SiGe (Cm): adjusting the strain along [100] under uniaxial stress to reach a set density

The task in this exercise is to find the strain along [100] under uniaxial stress that brings the density of SiGe (Cm) to 3.90 g/cm³, to within 0.01 g/cm³, using Tersoff as implemented in LAMMPS. Calculations are available only at the following settings: -3, -1.5, 0, +1.5 and +3 %.

We begin at −3 % and obtain 3.99 g/cm³. The value so far is too high. Because stretching a crystal usually lowers its density, the next setting should lie on the side this indicates, so we try 0 %. It gives 3.93 g/cm³. Drawing a straight line through the last two points gives an estimate of about +1.5 %. We run the nearest setting, +1.5 %, and get 3.90 g/cm³. With this result inside the tolerance, the search ends after three runs.